We seek the biaxial strain in the (001) plane at which the maximum atomic spin moment of MnFeCoNi5 (Pmm2) reaches 3.07 μB within 0.01 μB, using calculations with PBEsol in Quantum ESPRESSO. Runs exist for 0, +1.2, +2.4 and +3.6 % and for no other setting.

We start at 0 %, which gives 3.02 μB. The first run, at the limit of the available settings, gave too low a value. Only the settings on one side are left, and +1.2 % is tried next: 3.05 μB. A linear estimate from the last two runs puts the target at about +2.0 %. The nearest setting available is +2.4 %, which gives 3.07 μB. This meets the target within tolerance, which ends the search.